Adjusting biaxial strain in the (100) plane to reach a target strain normal to the plane in SnSiO4 (P2_1)

At which biaxial strain in the (100) plane does the strain normal to the plane of SnSiO4 (P2_1) come to -0.48 %, to within 0.07 %? This question is addressed through PBE calculations carried out in Quantum ESPRESSO. Calculations can be carried out only at the following settings: -2, -1, +1 and +2 %.

The initial run was made at +2 % and produced -0.70 %. Because a crystal that is stretched in a plane usually gets thinner across it, a value that is too low indicates which side of the range to pursue. The run at -1 % was chosen on that basis and yields 0.32 %. A linear estimate from the last two results places the target at about +1.4 %. The run was made at +1 %, the closest setting available, and yielded -0.47 %. The result is within the tolerance, so no further runs are required.